Here the strain along [110] under uniaxial stress is varied until the volume per atom of Ir (fcc) lies within 0.01 Å³ of 14.14 Å³. Every run uses PBEsol and the program VASP 6.6.1. Runs are available at -0.8, 0, +0.8 and +1.6 % only, so the answer must be sought among these settings.

We begin at -0.8 % and obtain 14.02 Å³. As the current value is too low and stretching a crystal usually gives it more volume, the search moves to 0 %. This gives 14.08 Å³. From a linear estimate, about +0.80 % should hit the target. The closest available setting is +0.8 %, and its result is 14.14 Å³. This lies within the tolerance, so we are finished after three runs.